Finding the biaxial strain in the (100) plane at which Si5Ge3 (Cm) reaches a target minimum direct gap

We sought the biaxial strain in the (100) plane at which the minimum direct gap of Si5Ge3 (Cm) reaches 0.515 eV, within 0.010 eV, using r2SCAN calculations in VASP. Within this study, runs can be made at -1.5, 0, +1.5 and +3 % and at no other setting.

A first calculation at -1.5 % results in 0.791 eV. 0 % was tried next, because the first run, made at the end of the range of settings, gave a value that was too high and left candidates on one side only. It gave 0.768 eV. Because the previous step did not go far enough, the next run was at +1.5 %. It gives 0.658 eV. The linear estimate from the last two runs is about +3.5 %. Choosing the nearest setting, +3 %, gives 0.520 eV. No further settings were tried, as this value falls within the tolerance. The search thus required four runs.